We search 9 crystals that contain potassium for an effective electron mass of 0.11 mₑ, within 0.02 mₑ, and calculate the effective electron mass for one candidate at a time with r2SCAN+rVV10 in VASP 6.6.1. Before these calculations, we relax the crystal structures with r2SCAN. From earlier calculations, I already know the minimum direct gap of every candidate:

\begin{tabular}{lrr}
\hline
candidate & structure & minimum direct gap (eV) \\
\hline
K2LiLuCl6 & R-3m & 5.67 \\
K4ZnHgCl8 & Pm & 3.51 \\
KZnCO3F & P-6m2 & 2.05 \\
KLaZr2O6 & I-42m & 4.21 \\
K3SiF7 & P4/mbm & 7.06 \\
KLaSn2O6 & I-42m & 2.41 \\
KLaHf2O6 & Amm2 & 4.32 \\
K5Sr2Bi3 & I4/mmm & 0.39 \\
K2NbSbO6 & Amm2 & 2.18 \\
\hline
\end{tabular}

Earlier results show a trend for crystals that contain potassium. When their minimum direct gap is larger, their effective electron mass is mostly larger as well, so I let this guide the choice.

The first candidate is KZnCO3F, and its effective electron mass is 0.42 mₑ. With the result above the target, we turn to a smaller minimum direct gap. The candidate K5Sr2Bi3 has a minimum direct gap of 0.39 eV and gives 0.12 mₑ. That is close enough to 0.11 mₑ, and the search ends with this crystal.